The aim is a crystal among 13 crystals of space group Cmcm that contain silver whose density is 9.985 g/cm³, within 0.300 g/cm³. The density is obtained with PBEsol in VASP for one candidate after another.

The mean atomic mass is already known for each candidate:

```
candidate   mean atomic mass (u)
InAg2                        110
NaAgS                         54
Ag2AuI3                      132
K2AgAs                        65
CsAg2BrCl2                    83
Ag2Au                        138
CsAg2Br3                      98
MgAg2                         80
K2AgP                         54
Cu3Ag3Pt                     101
AgCl                          72
TaAgO3                        67
MgAgPO4                       32
```

The choice among crystals of space group Cmcm that contain silver is guided by earlier results. Within crystals of space group Cmcm that contain silver, a higher mean atomic mass mostly comes with a higher density.

CsAg2BrCl2 comes first and gives a density of 4.530 g/cm³. The target lies above this value, so Ag2Au, at a higher mean atomic mass of 138 u, is calculated next: 13.627 g/cm³. A linear estimate from the last two results gives a mean atomic mass of about 116 u. Of the remaining candidates, InAg2 (110 u) is closest. It yields 10.003 g/cm³. This crystal meets the target of 9.985 g/cm³, so the search stops here.